## Screening crystals of three elements for a target estimated Vickers hardness

Here we search 8 crystals of three elements for an estimated Vickers hardness of 4.12 GPa, allowing 0.10 GPa either way. Every calculation is a PET-MAD-S 1.6 run in UPET, made for one candidate before moving on. From earlier calculations, the bulk modulus of each candidate is already known, as listed below.

| candidate | structure | bulk modulus (GPa) |
|---|---|---|
| Si6GeSn | Cm | 77.6 |
| In2AsP | P3m1 | 60.5 |
| Ga3InSb4 | Pm | 46.1 |
| Ga4SbP3 | P-43m | 68.9 |
| Ga3InSb4 | P-43m | 45.6 |
| Al2GaAs3 | P3m1 | 67.1 |
| Al3Sb2As | I-4m2 | 55.4 |
| Al4As3P | P-4m2 | 70.3 |

Previous results for crystals of three elements suggest that a higher bulk modulus generally accompanies a higher estimated Vickers hardness. The choice of candidate is guided by this. The search opens with Al3Sb2As, which gives 4.82 GPa. That is too high, so we turn to a crystal with a lower bulk modulus: Ga3InSb4 (Pm), whose bulk modulus is 46.1 GPa. It gives 4.15 GPa. So this is the crystal we were seeking, and no further candidates need be examined.